The aim is to find the biaxial strain in the (001) plane at which Li4TeSeO8 (Amm2) has a minimum direct gap of 4.29 eV, within 0.01 eV. The runs were made with HSE06@PBE in GPAW. The calculations start from structures that had been relaxed beforehand with PBEsol. Runs are possible at -3, -1.5, 0, +1.5 and +3 %, and not at any setting in between.

Starting at 0 %, the calculation gives 4.44 eV. This is too high. With only one run, the direction is not yet known, so a second run is made at -3 %. It gives 4.30 eV. The result lies within the tolerance, and the search stops here.